Which of the 13 films with (010) faces has a density of states near the Fermi level of 0.19 states/eV per atom? A result within 0.04 states/eV per atom is accepted, and the density of states near the Fermi level is obtained for each candidate separately from PBE calculations in Quantum ESPRESSO. Earlier calculations give the mean nearest-neighbour distance of the candidates, which is tabulated below.

```
candidate      crystal structure    film  mean nearest-neighbour distance (Å)
LiBC5(010)                  Amm2   3.8 Å                                1.456
HfSi(010)                   Pnma   3.8 Å                                2.585
ZrTi2N3(010)                Immm   8.8 Å                                2.096
HgPd2Pt(010)                C2/m   4.4 Å                                2.741
CoNiSiGe(010)             Pmn2_1  15.9 Å                                2.315
FeCoB2(010)               Pmc2_1   7.9 Å                                1.907
NbWSi4(010)                 Cmmm   4.0 Å                                2.505
NbW(010)                    Cmmm  18.2 Å                                2.768
HfMo(010)                   Cmmm  14.7 Å                                2.775
VNiPt(010)                  Imm2   3.7 Å                                2.423
CoPdAs(010)                 Pnma   5.5 Å                                2.385
TaW(010)                    Cmmm  13.9 Å                                2.760
ZrHfTiN3(010)               Imm2   9.0 Å                                2.147
```

The selection is guided by earlier results for films with (010) faces, in which a larger mean nearest-neighbour distance mostly accompanies a higher density of states near the Fermi level. CoPdAs(010) is calculated first. The result is 0.77 states/eV per atom. A value above the target calls for a crystal with a smaller mean nearest-neighbour distance. The choice falls on FeCoB2(010) (1.907 Å), which yields 0.75 states/eV per atom. As the result is too high, LiBC5(010) is taken next, its mean nearest-neighbour distance of 1.456 Å being smaller. The calculation gives 0.17 states/eV per atom. This crystal meets the target within the tolerance, and no further candidates are examined after three runs.